# Finding the biaxial strain in the (001) plane that gives Ta5Pt3Si8 (Pm) the wanted volume per atom

The goal is a volume per atom of 15.22 Å³ for Ta5Pt3Si8 (Pm), within 0.02 Å³. We vary the biaxial strain in the (001) plane and calculate each setting with PBEsol in VASP 6.6.1. We pick the answer from 0, +0.75, +1.5 and +2.25 %, because those are the only settings we can run.

The first run, at 0 %, gives 14.91 Å³. With the value too low, we turn to +0.75 %, because stretching a crystal usually gives it more volume. This run gives 15.01 Å³.

A straight line through the last two points meets the target at roughly +2.33 %. At +2.25 %, the nearest setting, we get 15.23 Å³. That is within the tolerance, so no further runs are needed.